To find where the density of Ba4MgZnAs4 (I222) comes to 4.96 g/cm³, within 0.01 g/cm³, we vary the biaxial strain in the (001) plane and calculate each setting with PET-OMat-S in UPET. Each candidate setting must come from this list: -2.25, -1.5, -0.75 and 0 %.

We start at 0 % and obtain 4.86 g/cm³.

So far the result is too low, and physics points the way: stretching a crystal usually lowers its density. The search therefore tries -1.5 % and obtains 4.96 g/cm³. This one is within the tolerance, and the search finishes.